# Selecting from crystals that contain oxygen by density

Using PBE in the unnamed code, candidates from 12 crystals that contain oxygen are calculated one after another to find a density of 4.5 g/cm³, within 0.2 g/cm³.

The table below lists the mean atomic mass, already known, for each candidate.

```
candidate,mean atomic mass (u)
La2Y2O (P-3m1),94.3
CuO (rock salt),39.8
Na4TiO3 (P4/mmm),23.5
La5O (I4/mmm),118.4
MgO (P6/mmm),20.2
CeHf3O8 (Cmmm),67.0
ZrO5 (P6/mmm),28.5
Sr3Ta2O (P6/mmm),106.8
MgTl2O2 (I4/mmm),93.0
GaO4 (Pm-3m),26.7
Bi3O (P6/mmm),160.7
Al2O3 (Cc),20.4
```

Among crystals that contain oxygen, a higher mean atomic mass has mostly gone with a higher density in earlier results. The choice of candidates follows this trend.

First in line is GaO4, whose density is 3.7 g/cm³. The value lies below the target, so the search turns to a higher mean atomic mass and takes CuO, at 39.8 u. This gives 6.9 g/cm³. According to a straight line through the last two points, a mean atomic mass of about 30.0 u should meet the target. The closest remaining choice, ZrO5 at 28.5 u, gives 4.6 g/cm³. That value lies close enough to 4.5 g/cm³, and this crystal ends the search after three runs.